At which thickness of a film with (11-20) faces does the minimum direct gap of Al2PN (P3m1) reach 0.923 eV, within 0.030 eV? We answer this with calculations using PBEsol in Quantum ESPRESSO. Before these calculations, the structures had been relaxed with PBE, which is a different method. The available settings are 5.2, 7, 8.7 and 10.5 Å. Values between them cannot be run.

We start at 5.2 Å. The result is 1.567 eV. The result of the first run, made at the edge of the range of settings, was above the target. This leaves settings on one side only. Of these, 7 Å is run next, with the result 1.467 eV. That was a step in the right direction, though not far enough. At 10.5 Å, further on, the result is 0.906 eV. This is within the tolerance, so the search ends.